The question is at which biaxial strain in the (010) plane the volume per atom of ZnCdO2 (Cm) comes to 13.960 Å³, within 0.020 Å³. The runs use PET-OMAD-S in UPET. Calculations can be done at -2, -1, 0, +1 and +2 % and at no other setting.

Start at 0 %. The run gives 13.809 Å³. The value is too low. We know that stretching a crystal usually gives it more volume. So we move to +2 %. The result is 14.015 Å³. A linear estimate from the last two runs gives about +1.5 %. The run is made at +1 %, the nearest setting. Result: 13.907 Å³. The target 13.960 Å³ falls between two neighbouring settings, +1 % and +2 %. Neither result is within the tolerance. The search stops here. The nearest result comes from +1 % and is 13.907 Å³. Interpolating linearly, the target would be reached at about +1.5 %.